What strain along [001] under uniaxial stress gives TiAl (P4/mmm) the volume per atom we want?

At which strain along [001] under uniaxial stress does the volume per atom of TiAl (P4/mmm) reach 15.83 Å³, give or take 0.01 Å³? Calculations with PBEsol in the unnamed plane-wave code can answer that. Runs are possible at -1, -0.5, 0, +0.5 and +1 %, and at no other settings.

A first calculation at +0.5 % yields 15.80 Å³. The value so far is too low. Since stretching a crystal usually gives it more volume, the next setting to try is +1 %, which gives 15.83 Å³. With this result inside the tolerance, the search is complete after two runs.